To find a crystal among 11 crystals with the rock-salt structure whose band gap equals 6.22 eV within 0.20 eV, we calculated the band gap candidate by candidate using HSE06@PBE in GPAW 26.7.0. Structural relaxation had been carried out separately with PBEsol before the properties were computed. For all candidates, the mean atomic mass is available in advance and is summarized below.

| candidate | mean atomic mass (u) |
|---|---|
| CsBr | 106 |
| GeTe | 100 |
| RbCl | 60 |
| TlBr | 142 |
| KBr | 60 |
| RbH | 43 |
| NaBr | 51 |
| KCl | 37 |
| RbBr | 83 |
| LiBr | 43 |
| NaF | 21 |

Among crystals with the rock-salt structure, earlier results indicate that a higher mean atomic mass is mostly accompanied by a smaller band gap. This relation was used to select the next candidate. The search started with NaF, whose band gap comes out as 8.51 eV. As the value lies above the target, the search continued with RbCl, which has a higher mean atomic mass of 60 u and gives 6.33 eV. This candidate is accordingly the crystal in question, which brought the search to an end.